### The surface energy of films with (11-20) faces that contain selenium and the choice of a crystal

The task is to find which of 10 films with (11-20) faces that contain selenium has a surface energy of 0.28 J/m², within 0.01 J/m². The surface energy is calculated with MACE-MPA-0+D3(BJ) in MACE 0.3.16, one candidate at a time.

Earlier calculations give the mean nearest-neighbour distance of every candidate. These values are collected in the following table.

| candidate | crystal structure | film | mean nearest-neighbour distance (Å) |
|---|---|---|---|
| MgCd4Te2Se3(11-20) | R3m | 8.8 Å | 2.6456 |
| Mg3Se2S(11-20) | P3m1 | 6.2 Å | 2.4530 |
| MnCdSe2(11-20) | R3m | 6.4 Å | 2.5228 |
| ZnHg2SeS2(11-20) | P3m1 | 8.3 Å | 2.4477 |
| Gd2SeO2(11-20) | P-3m1 | 5.8 Å | 2.3743 |
| HgCdSe2(11-20) | P3m1 | 6.6 Å | 2.6286 |
| CdHgTeSe(11-20) | R3m | 4.6 Å | 2.6655 |
| MgZnSe2(11-20) | P3m1 | 4.1 Å | 2.4224 |
| ZnHgSeS(11-20) | R3m | 6.1 Å | 2.3943 |
| MgCdSe2(11-20) | R3m | 8.5 Å | 2.5547 |

Among films with (11-20) faces that contain selenium, a larger mean nearest-neighbour distance has mostly gone together with a lower surface energy in earlier results, and the search makes use of this. The first candidate is ZnHg2SeS2(11-20), whose surface energy comes out as 0.31 J/m². The result lies above the target. We therefore turn to a crystal with a larger mean nearest-neighbour distance, namely Mg3Se2S(11-20) (2.4530 Å), and obtain 0.68 J/m². Contrary to the rule of thumb, Mg3Se2S(11-20) lies further from the target. Evidently the mean nearest-neighbour distance is not the whole story, and we continue. To bring the value down, we move to a larger mean nearest-neighbour distance and take MgCdSe2(11-20), at 2.5547 Å. The calculation gives 0.53 J/m². Since the value is too high, the next candidate is MgCd4Te2Se3(11-20), with a larger mean nearest-neighbour distance of 2.6456 Å. Its result is 0.38 J/m². Too high. Following the rule of thumb, we choose CdHgTeSe(11-20), whose mean nearest-neighbour distance of 2.6655 Å is larger, and find 0.28 J/m². This crystal is therefore the one we were looking for.